Using GPAW 26.7.0 with PBEsol, we looked for the biaxial strain in the (001) plane at which ScZrTaV (Pmm2) attains a Fermi velocity of 3.03 ×10⁵ m/s, accepting results within 0.01 ×10⁵ m/s. Runs are available at 0, +0.75, +1.5 and +2.25 % and at no other settings.

The first run, at 0 %, gives 3.14 ×10⁵ m/s. Because the first run was already at a limit of the range and came out too high, the remaining choices all fall on one side. +0.75 % was next in line and produced 3.09 ×10⁵ m/s. A straight line through the last two runs reaches the target at about +1.65 %. The nearest available setting is +1.5 %, which gives 3.03 ×10⁵ m/s. That result lies within the tolerance, and no further runs were needed. The search took three runs in total.